Memo: biaxial strain in the (001) plane needed to reach a target volume per atom for Cr2CoO4 (spinel)

To find the biaxial strain in the (001) plane that brings the volume per atom of Cr2CoO4 (spinel) to 10.45 Å³ (within 0.01 Å³), a series of rigid-ion Morse calculations was run in LAMMPS 22 Jul 2025. Runs are available only at -2.4, -1.6, -0.8 and 0 %.

Starting at -1.6 % yields 10.38 Å³. At this stage the value is too low. Given that stretching a crystal usually gives it more volume, -0.8 % is the setting to try. It returns 10.45 Å³. Since this is within tolerance, the search ends after two runs.